At which share of Se replaced by P does the lattice parameter a of MgCdSe2 (P3m1) come to 4.3248 Å, to within 0.0010 Å? This is answered here by SevenNet-l3i5 calculations using SevenNet. Runs are limited to the following settings: 0, 5.56, 12.5 and 25 %.

The first run, at 0 %, gives 4.3334 Å. The first run was made at an extreme of the available settings, and the value obtained was too high. Only the settings on one side therefore remain, and 5.56 % is taken next. It gives 4.3288 Å. On a straight line through the last two results the target lies near 10.4 %. This is approximated by 12.5 %, which gives 4.3242 Å. The target of 4.3248 Å is thus reached within the tolerance, and the search ends here.